**Searching crystals that contain strontium for a given Debye temperature**

Find, among 10 crystals that contain strontium, one with a Debye temperature of 265 K within 20 K. Each candidate is calculated in turn with MACE-MPA-0 in MACE.

Below, mean nearest-neighbour distance for each candidate, taken from earlier calculations.

| candidate | structure | mean nearest-neighbour distance (Å) |
|---|---|---|
| Sr6GeSnO2 | Imm2 | 2.7114 |
| Sr4TeS3 | Pm-3m | 3.1269 |
| Sr2ZrPbO6 | Fm-3m | 2.2726 |
| SrHfFe2O6 | R3 | 2.0508 |
| SrZn2SbAs | P3m1 | 2.7488 |
| SrCaTi2O6 | Fm-3m | 2.1204 |
| SrSn3 | Cu3Au type | 3.4481 |
| Ba2SrCaTi4O12 | I4/mmm | 2.1407 |
| Sr2TiNbO6 | P4/mmm | 2.1462 |
| Sr2HfFeO6 | Fm-3m | 2.1535 |

Earlier results for crystals that contain strontium show mean nearest-neighbour distance and Debye temperature mostly moving in opposite directions: a larger mean nearest-neighbour distance, a lower Debye temperature. The next candidate is chosen accordingly. Calculating Sr2ZrPbO6 first yields a Debye temperature of 437 K. This is too high, so a crystal with a larger mean nearest-neighbour distance comes next: SrZn2SbAs, with a mean nearest-neighbour distance of 2.7488 Å. It gives 209 K. Linear estimate from the last two results: a mean nearest-neighbour distance of about 2.6318 Å. The closest remaining candidate is Sr6GeSnO2, at 2.7114 Å. It gives 289 K. Solution. To reach 265 K, the wanted crystal would need a mean nearest-neighbour distance between 2.7114 Å and 2.7488 Å, as follows from the results and the search rule. No untried candidate falls in this interval, and the search closes here. The closest value obtained was 289 K, for Sr6GeSnO2.